## Search among crystals that contain magnesium for a target maximum zone-centre phonon frequency without LO shift

Our aim was to identify, among 10 crystals that contain magnesium, a crystal with a maximum zone-centre phonon frequency without LO shift of 606.46 cm⁻¹ to within 30.00 cm⁻¹. Each candidate's maximum zone-centre phonon frequency without LO shift was calculated in turn with SevenNet-0+D3(BJ) in SevenNet 0.13.0. Previous calculations provide the bulk modulus for all candidates, which are summarised in the table that follows.

| candidate | structure | bulk modulus (GPa) |
|---|---|---|
| Mg2GaAgSe4 | I-42m | 50.54 |
| MgZnCl4 | C2/m | 22.28 |
| MgHf2ZnO6 | R3 | 158.21 |
| K2BaMgP2O8 | P-3m1 | 81.02 |
| MgSn5O6 | P4mm | 24.82 |
| MgZrTa2O8 | Cm | 96.96 |
| Mg4ZnCdO6 | P2/m | 151.08 |
| MgZr2O5 | Cmcm | 140.96 |
| BaSr2MgGe2O8 | P-3m1 | 95.16 |
| Mg5SeS4 | Imm2 | 55.37 |

For crystals that contain magnesium, previous results indicate that the maximum zone-centre phonon frequency without LO shift tends to be higher where the bulk modulus is higher, and the choice of the next candidate followed this trend.

The first candidate was MgHf2ZnO6, whose maximum zone-centre phonon frequency without LO shift came out as 646.80 cm⁻¹.

That was higher than wanted, so the search continued with Mg4ZnCdO6, which has a lower bulk modulus at 151.08 GPa. Its result was 619.61 cm⁻¹.

That matches the target of 606.46 cm⁻¹, and the search was complete.